**Crystals that contain tin: locating a crystal by its effective hole mass**

Calculations with PBE in GPAW 26.7.0, done one candidate at a time, were used to find which of 11 crystals that contain tin has an effective hole mass of 4.12 mₑ, within 0.10 mₑ. Earlier calculations give the following band gaps for the candidates:

| candidate | band gap (eV) |
|---|---|
| MgZnSnO4 (Pmc2_1) | 1.784 |
| Rb2CdSnI6 (P4/m) | 0.958 |
| HfSi2SnO8 (Cm) | 2.813 |
| HfSn3S8 (R-3m) | 0.726 |
| CaSc2SnO6 (R-3) | 3.889 |
| TiSi2SnO8 (Pmmn) | 1.806 |
| Mg3Sn2PbSe6 (C2/m) | 0.575 |
| Cs2RbSn3I9 (P-3m1) | 0.437 |
| Cs2Sn2Br3Cl3 (Pmmm) | 0.610 |
| Zn2SiSnN4 (Pc) | 1.217 |
| CaSnSe2 (R-3m) | 0.958 |

For crystals that contain tin, previous results show a trend: larger band gap, mostly larger effective hole mass. The choice of candidates follows it.

1. The first run, for HfSn3S8, gives 1.02 mₑ.
2. Too low. Moving to a larger band gap, I ran HfSi2SnO8 (band gap 2.813 eV) and got 4.12 mₑ.

That is close enough to 4.12 mₑ to be within the tolerance, so this crystal is the one sought.